## Reaching a wanted volume per atom in AlP (wurtzite) by adjusting the strain along [1-100] under uniaxial stress

For AlP (wurtzite), we look for the strain along [1-100] under uniaxial stress that brings the volume per atom to 21.71 Å³, allowing a deviation of 0.02 Å³, and we do so by running GFN1-xTB calculations in tblite. Here the choice is limited: a run can be performed at 0, +1, +2 and +3 %, and at no other setting.

Our first run is made at 0 % and returns 21.50 Å³.
We know that stretching a crystal usually gives it more volume. With the current value too low, this points us toward +2 %, and the run there gives 21.72 Å³.
This meets the target of 21.71 Å³ within the tolerance, which brings the search to an end.